**Search among crystals of four elements for a target effective electron mass**

The aim is to find, among 11 crystals of four elements, one with an effective electron mass of 0.75 mₑ, within 0.03 mₑ. Candidates are calculated one after the other with rVV10 in VASP 6.6.1. Previous calculations provide the following band gap for the candidates.

| candidate | structure | band gap (eV) |
|---|---|---|
| MgGe2SnO4 | Amm2 | 1.246 |
| Al2GaIn2N5 | R3m | 0.598 |
| CaMoGeO6 | P312 | 1.736 |
| Ge2BiSbTe5 | P3m1 | 0.454 |
| Pt4SeS3O4 | P3m1 | 0.466 |
| H4CN2O | P-42_1m | 4.748 |
| AgBP2S6 | C2 | 1.065 |
| TeH4CN2 | Pnma | 2.324 |
| ScTaPb2O6 | Pmm2 | 2.480 |
| ScAl2In2N5 | R3m | 0.935 |
| AlGa2BN4 | Cm | 1.799 |

Previous results on crystals of four elements indicate that the effective electron mass is mostly larger when the band gap is larger. This trend directs the search. The first candidate is AlGa2BN4. Its effective electron mass comes out as 0.30 mₑ. Too low. A crystal with a larger band gap is chosen, ScTaPb2O6 (2.480 eV), and gives 0.33 mₑ. Since the value is below the target, the search moves to a larger band gap. H4CN2O, at 4.748 eV, yields 0.75 mₑ. This matches 0.75 mₑ within the tolerance. The search ends here.